The question is which of 12 crystals of 5 elements has a band gap of 2.430 eV. A tolerance of 0.100 eV is allowed. Each candidate is calculated one at a time with RPBE in SIESTA.

Each candidate's volume per atom was calculated before. The values are listed here.

```
candidate              volume per atom (Å³)
Mg2ZnCd3Se5S (P3m1)                   28.63
Ta2Nb2TeC2S (Pmm2)                    15.34
LiZrHfBiO6 (I-4)                      13.72
LiScZrHfO6 (I-4)                      12.84
Cd3Pb3Te3Se2S (Cm)                    30.19
SrMgHfTiO6 (Pmmm)                     13.10
ZnCd3Sn2Se5S (P3m1)                   32.13
Cd3Pb3Te3SeS2 (Cm)                    29.62
ZnBe3TeSe2S (Cm)                      20.04
KNaNbSbO6 (F-43m)                     13.22
Sr3ZrHfTiO9 (Amm2)                    14.02
Sr2Ti2Sb2OF2 (I4/mmm)                 20.94
```

For crystals of 5 elements, volumes per atom and band gaps mostly move in opposite directions in earlier results. So a larger volume per atom points to a smaller band gap. The choice follows this rule.

The first candidate is Cd3Pb3Te3SeS2. Its band gap comes out as 0.396 eV. This is too low. So a crystal with a smaller volume per atom comes next. That is Sr3ZrHfTiO9, with a volume per atom of 14.02 Å³. It gives 2.488 eV. That is the crystal we wanted. The search took two runs.